Our target is an ionisation energy of 7.0 eV, within 0.1 eV, among 14 films that contain chlorine. The ionisation energy is calculated one crystal at a time with r2SCAN in VASP. The table lists the band gap of each candidate, as known from earlier calculations.

```
candidate       crystal structure    film  band gap (eV)
YClO(100)                  P4/nmm   9.7 Å           4.88
NaCl(001)               rock salt   8.4 Å           5.94
PbCl2(010)                   Pnma   6.7 Å           3.25
Li3ICl2(110)               I4/mmm  13.7 Å           5.52
Na3BrCl2(110)              I4/mmm  11.4 Å           5.55
TlCl(001)               rock salt   9.5 Å           3.11
Rb2SnCl6(111)               Fm-3m  11.7 Å           3.26
CsGeCl3(11-20)                R3m   7.7 Å           3.60
BaCl2(010)                   Pnma   9.4 Å           5.77
Li5NCl2(11-20)               R-3m   7.2 Å           2.07
CuCl(110)             zinc blende   3.8 Å           1.77
LaCl3(0001)                P6_3/m   6.6 Å           4.04
AgCl(001)               rock salt   5.4 Å           1.88
SrCl2(100)                   Pnnm   6.6 Å           5.84
```

For films that contain chlorine, earlier results suggest a simple rule: a larger band gap mostly means a higher ionisation energy. We follow it here. The first candidate is SrCl2(100), and its ionisation energy comes out as 7.8 eV. The value is too high. Going to a smaller band gap, the next candidate is YClO(100) at 4.88 eV, giving 6.2 eV. Drawing a straight line through the two latest results, we expect the target near a band gap of 5.36 eV. We take Li3ICl2(110) (5.52 eV) and get 6.5 eV. That is too low, so next we take a crystal with a larger band gap: BaCl2(010), whose band gap is 5.77 eV. It gives 7.0 eV. BaCl2(010) meets the target with 7.0 eV, after four runs in total.